### Finding the right biaxial strain in the (0001) plane for the net spin moment per atom of CrFeCN (P3m1)

In this part we want to find the biaxial strain in the (0001) plane at which the net spin moment per atom of CrFeCN (P3m1) reaches 0.468 μB, within 0.007 μB. To answer this we ran calculations with PBEsol in Quantum ESPRESSO. We did not relax the structures in this step. They had already been relaxed with PBE. Our choice was restricted to the settings we could actually run, which were -2.4, -1.6, -0.8 and 0 %.

The run at 0 % comes out at 0.599 μB. The value from the first run, at the extreme setting, was too high. With only one direction left to go, we moved on to -1.6 %. This run gave 0.496 μB. Following a straight line through the two latest points, the target should be at roughly -2.03 %. At -2.4 %, the closest setting available, we get 0.469 μB. We stopped here, since this result is within the tolerance. In total the search took three runs.